## Li2Se (antifluorite): uniaxial stress against strain along [111] under uniaxial stress

We look for the strain along [111] under uniaxial stress that brings the uniaxial stress of Li2Se (antifluorite) to 0.902 GPa. A deviation of 0.100 GPa is allowed. The method is PBE, in GPAW. The available settings are -2, -1, +1 and +2 %, and no others.

We begin at -1 % and get -0.664 GPa. The current value is too low. Physics tells us that more stretching needs more tensile stress. This points to +2 %, which gives 1.254 GPa. A linear estimate from the last two runs gives about +1.4 %. The closest setting we can use is +1 %. The result is 0.644 GPa. The target 0.902 GPa lies between the results for +1 % and +2 %. Neither result is within the tolerance. The closest is +1 %, with 0.644 GPa. A straight line between the two results reaches the target at about +1.4 %.